Finding which of the crystals of space group P3m1 that contain carbon reach a wanted maximum zone-centre phonon frequency without LO shift

Here 8 crystals of space group P3m1 that contain carbon are screened for a maximum zone-centre phonon frequency without LO shift of 732 cm⁻¹, within 4 cm⁻¹. The maximum zone-centre phonon frequency without LO shift of each candidate is computed separately with PET-OMAD-S in UPET 0.3.1. The mean nearest-neighbour distance of each candidate is known from earlier calculations. The following table lists these values.

```json
[
  {"candidate": "GePb4C", "mean nearest-neighbour distance (Å)": 2.61},
  {"candidate": "ZrSi2Ge2C", "mean nearest-neighbour distance (Å)": 2.21},
  {"candidate": "Si4Ge3Sn2C3", "mean nearest-neighbour distance (Å)": 2.13},
  {"candidate": "Ge4PbC3", "mean nearest-neighbour distance (Å)": 1.98},
  {"candidate": "TaWC", "mean nearest-neighbour distance (Å)": 2.14},
  {"candidate": "Nb3Ge2SnC2", "mean nearest-neighbour distance (Å)": 2.25},
  {"candidate": "TaWPC", "mean nearest-neighbour distance (Å)": 2.16},
  {"candidate": "NbWSi2C4", "mean nearest-neighbour distance (Å)": 1.94}
]
```

Earlier results for crystals of space group P3m1 that contain carbon point to a relation between mean nearest-neighbour distance and maximum zone-centre phonon frequency without LO shift. A larger mean nearest-neighbour distance mostly comes with a lower maximum zone-centre phonon frequency without LO shift. The search is guided by this relation.

Beginning with GePb4C, the calculated maximum zone-centre phonon frequency without LO shift is 677 cm⁻¹. A result that is too low calls for a smaller mean nearest-neighbour distance. The candidate Nb3Ge2SnC2 has 2.25 Å. It yields 664 cm⁻¹. With Nb3Ge2SnC2, the search moved away from the target despite the rule of thumb. The mean nearest-neighbour distance is only part of the picture. Being below the target, this calls for a candidate with a smaller mean nearest-neighbour distance. Ge4PbC3, at 1.98 Å, gives 814 cm⁻¹. A straight line through the last two points indicates a mean nearest-neighbour distance of about 2.13 Å, and Si4Ge3Sn2C3, whose mean nearest-neighbour distance of 2.13 Å is the nearest among the rest, returns 730 cm⁻¹. With this result, the target of 732 cm⁻¹ is met within the tolerance. The crystal sought has thus been found.